We look for an ionisation energy of 5.156 eV, within 0.040 eV, among 11 films that contain phosphorus, calculating one candidate at a time with PBEsol in VASP 6.6.1.

We start from the band gap values of the candidates, which come from earlier calculations:

```
candidate         crystal structure    film  band gap (eV)
GaP(10-10)                 wurtzite  16.6 Å            1.3
In5Sb2P3(100)                 I-4m2   8.7 Å            0.6
Al3GaP4(010)                     Cm   3.9 Å            2.1
Ga2In3As2P3(010)               Imm2   4.1 Å            1.0
Ga2InSb2P(010)                 Imm2   4.3 Å            0.2
GaInP2(11-20)                  P3m1   4.0 Å            1.8
In2AsP(110)                   I-42d   4.2 Å            1.6
AlGaIn2P4(010)                   Cm   4.0 Å            1.9
Ga3SbAsP(010)                  Imm2   8.1 Å            0.6
AlBPN(11-20)                    R3m   4.7 Å            0.4
Al2B2PN3(010)                    Cm   6.7 Å            1.6
```

We can use a trend from earlier results: in films that contain phosphorus, a larger band gap usually comes with a higher ionisation energy.

The calculation for Ga3SbAsP(010), the first candidate, gives 4.655 eV. This lies below the target. A crystal with a larger band gap comes next, namely Ga2In3As2P3(010) (1.0 eV), and the result is 4.938 eV. A linear estimate from the last two results points to a band gap near 1.3 eV. The closest remaining candidate is GaP(10-10), at 1.3 eV, which gives 5.188 eV. This crystal meets the target within the tolerance, and the search ends after three runs.